This record follows a search for the biaxial strain in the (0001) plane that brings the mean nearest-neighbour distance of Ga4TeSe2S (P3m1) to 2.4871 Å, within 0.0010 Å. All runs used RPBE+D3 in GPAW. Results can be looked up for the settings -3.6, -2.4, -1.2 and 0 %, but not for any intermediate setting.

At -1.2 %, the first run gives 2.4781 Å.

We know that stretching a crystal usually moves its atoms apart. With the value too low, the next run uses 0 % and gives 2.4870 Å. That is close enough to the target of 2.4871 Å, and the search ends after two runs.